Among 12 crystals that contain silicon, a crystal with an effective hole mass of 1.67 mₑ ± 0.10 mₑ is sought. Candidates are calculated one after another using CP2K at the PBE level.

The following values of band gap were taken from earlier calculations on the candidates.

```
candidate          band gap (eV)
Si2GePbO8 (P3)              1.70
Si2GeSnO8 (P-1)             1.91
Hf2SiSnO8 (I-4m2)           3.40
Si3Ge7 (Imm2)               0.35
ZnSiBi2O6 (R3)              2.79
ZrSi5N8 (R-3m)              1.53
Zr3Si3N8 (R3)               2.44
Zr2TiSiO8 (Cmm2)            2.10
SiGeS3O (P1)                2.51
Si2GeSn3N8 (Pm)             1.32
Si7Ge5 (P3m1)               0.34
HfSi2GeO8 (P3)              4.32
```

The choice of candidates is guided by earlier results for crystals that contain silicon, in which a larger band gap mostly goes with a larger effective hole mass. ZrSi5N8 was calculated first and yielded 0.63 mₑ. To bring the value up, the next pick had a larger band gap. It was ZnSiBi2O6, whose band gap was 2.79 eV, and the result was 1.43 mₑ. A linear estimate from the last two points places the target near a band gap of 3.17 eV. The closest remaining candidate is Hf2SiSnO8, at 3.40 eV, which yielded 3.10 mₑ. After three runs, the search was concluded. According to the guiding rule and the values computed so far, a suitable crystal would be expected to have a band gap in the range from 2.79 eV to 3.40 eV. None of the remaining candidates lies in this range. Of the crystals examined, ZnSiBi2O6 came closest, with 1.43 mₑ.